TiSi2 (Cmcm): the thickness of a film with (100) faces that gives the wanted density of states near the Fermi level

The aim is a density of states near the Fermi level of 0.915 states/eV per atom for TiSi2 (Cmcm), within 0.030 states/eV per atom. The thickness of a film with (100) faces required is searched for with RPBE in VASP. Relaxation of the structures had been carried out beforehand with PBE. Calculations are available for 3.5, 5.3, 7.1 and 8.9 Å only.

Starting at 3.5 Å, a value of 1.177 states/eV per atom is obtained. A value that is too high was obtained in the first run, which used the extreme setting. Only one side is therefore left, and 5.3 Å is run next, giving 0.921 states/eV per atom. This result lies within the tolerance, so no further runs are made.